## Searching crystals of space group C2/m for a target formation energy

Question: which of 8 crystals of space group C2/m has a formation energy of −3.2589 eV/atom, within 0.0700 eV/atom? The formation energy is calculated one candidate at a time with r2SCAN+rVV10 in the unnamed code. Known volumes per atom of the candidates, from earlier calculations:

| candidate | volume per atom (Å³) |
|---|---|
| Nb4Ag2O11 | 13.53 |
| Ga3SeS2 | 22.64 |
| Ba2SiN2Cl2 | 25.83 |
| SiGePb | 26.70 |
| Zr8C3N5 | 12.37 |
| PtSnS4 | 21.28 |
| SrCaCd4Sb4 | 29.35 |
| Mg4HfTiO8 | 11.13 |

The choice of candidates follows a trend seen earlier for crystals of space group C2/m. Those with a larger volume per atom mostly have a higher formation energy.

Nb4Ag2O11 is calculated first and gives −2.4073 eV/atom.

Above target. Next is Mg4HfTiO8, with a smaller volume per atom of 11.13 Å³: −3.2395 eV/atom.

This crystal meets the target within the tolerance. The search stops here.